Task for AlIn2N3 (P3m1): tune the biaxial strain in the (10-10) plane until the strain normal to the plane hits 1.8 %, within 0.2 %. All runs use SevenNet-0+D3(BJ) in SevenNet 0.13.0. The setup allows runs at -2, -1, +1 and +2 % and at no other settings.

The run at +1 % gives -0.9 %. The current value is too low. Because a crystal that is stretched in a plane usually gets thinner across it, the search continues with -1 % and gets 0.9 %. Drawing a straight line through the last two points puts the target near -2.0 %. At -2 %, the nearest option, we obtain 1.9 %. This meets the target of 1.8 %, so no further runs are needed.